Which crystal should we pick? The candidates are 10 crystals that contain tellurium. The goal is an effective electron mass of 0.07 mₑ, within 0.01 mₑ. We compute the effective electron mass of each candidate separately, with PBE+D3(BJ) in Quantum ESPRESSO.

Before we start, here is the band gap of each candidate, taken from earlier calculations.

| candidate | band gap (eV) |
|---|---|
| Bi3SbTe3S3 (Pm) | 0.360 |
| BiSbTeSe2 (R3m) | 0.343 |
| Bi4Te3S3 (Cm) | 0.486 |
| Na4SrTe2F2 (P4/mmm) | 0.676 |
| Bi2TeSe2 (R-3m) | 0.531 |
| TeSe11 (C2) | 0.344 |
| Cs2TeBr6 (Fm-3m) | 1.947 |
| Al8Te3Se3S2 (Pm) | 0.923 |
| Bi2Te2ICl (P3m1) | 1.001 |
| In8TeSe6S (R3m) | 0.320 |

For crystals that contain tellurium, past results show a trend. When the band gap is larger, the effective electron mass is mostly larger as well. We let this guide the search.

First up: Bi2Te2ICl. We get an effective electron mass of 0.22 mₑ.

Too high, so the next pick has a smaller band gap. That is Bi2TeSe2, at 0.531 eV, and it comes out at 0.12 mₑ.

Since the value exceeds the target, the next candidate should have a smaller band gap. This is Bi3SbTe3S3, at 0.360 eV, which yields 0.35 mₑ.

With Bi3SbTe3S3, we got further from the target, not closer. The rule of thumb failed here. Other factors matter besides the band gap. The search continues. Since the value exceeds the target, the next candidate should have a smaller band gap. This is In8TeSe6S, at 0.320 eV, which yields 0.07 mₑ.

This crystal is the one we were looking for.